The target is a mean nearest-neighbour distance of 2.1666 Å for NbRu4MoC6 (P-6m2), to within 0.0020 Å. The setting varied is strain along [0001] under uniaxial stress, and each run uses MACE-MPA-0 in MACE. Calculations are available only at the following settings: 0, +1.5, +3 and +4.5 %.

The first run, at 0 %, gives 2.1622 Å. So far the result is too low, and stretching a crystal usually moves its atoms apart. The search therefore moves to +1.5 %, which gives 2.1722 Å. The search ends without a match. The target of 2.1666 Å falls between the results for 0 % and +1.5 %, two neighbouring settings, and neither is within the tolerance. 0 % is closer, with 2.1622 Å, and a straight line between the results meets the target at about +0.7 %.